This section looks for a Young's modulus of 217 GPa among 8 crystals of space group Fd-3m that contain oxygen, with a tolerance of 7 GPa. Calculations use MACE-MPA-0+D3(BJ) in MACE 0.3.16 and are done one by one.

The volume per atom of each candidate is known from earlier calculations:

| candidate | volume per atom (Å³) |
|---|---|
| Ba2Ta2O7 | 15.153 |
| SnO2 | 29.819 |
| GeO2 | 21.228 |
| Ta2Zn2O7 | 12.310 |
| SiO2 | 17.175 |
| CO2 | 10.321 |
| Sr2Ta2O7 | 13.926 |
| La2Si2O7 | 11.266 |

For crystals of space group Fd-3m that contain oxygen, a larger volume per atom mostly goes with a lower Young's modulus. The choice of candidate follows this.

We start with GeO2, which gives 84 GPa. The result falls short of the target. We move to Sr2Ta2O7, with a smaller volume per atom of 13.926 Å³, and get 215 GPa. This crystal is the one that was looked for.